Out of 9 crystals that contain tungsten, we want the one with a maximum zone-centre phonon frequency without LO shift of 187 cm⁻¹, within 20 cm⁻¹. Candidates are calculated in turn with PET-MAD-S 1.6, using UPET.

For all candidates the mean atomic mass is known in advance:

| candidate | mean atomic mass (u) |
|---|---|
| HfWSe5 (I4mm) | 108 |
| Cd2WGeO6 (R3) | 58 |
| Cs2TlWF6 (Fm-3m) | 77 |
| W2Mo3N5 (P-6m2) | 73 |
| WMo2N3 (P-3m1) | 70 |
| HfWN2 (P-6) | 98 |
| WMo2 (CdI2 type) | 125 |
| WMoSiC (Pmm2) | 80 |
| TiWMoC2 (R3m) | 70 |

The choice follows a trend seen for crystals that contain tungsten. Earlier results show that a higher mean atomic mass mostly comes with a lower maximum zone-centre phonon frequency without LO shift.

1. The first calculation, for HfWN2, gives a maximum zone-centre phonon frequency without LO shift of 716 cm⁻¹.
2. Too high. We move to a higher mean atomic mass and take WMo2, with 125 u, which gives 198 cm⁻¹.

So this crystal is the one we were looking for.